For Ge2SiN4 (I-42d), the aim is a density of 5.056 g/cm³, within 0.004 g/cm³, by adjusting the strain along [100] under uniaxial stress. Each run is calculated with MACE-MPA-0+D3(BJ) in MACE. Runs could be performed at -3, -1.5, 0, +1.5 and +3 % and at no other settings.

The initial run at 0 % yields 5.007 g/cm³. It is known that stretching a crystal usually lowers its density. As the current value is too low, the next run uses -3 % and gives 5.055 g/cm³. The search thus ends after two runs, the target of 5.056 g/cm³ being met within the tolerance.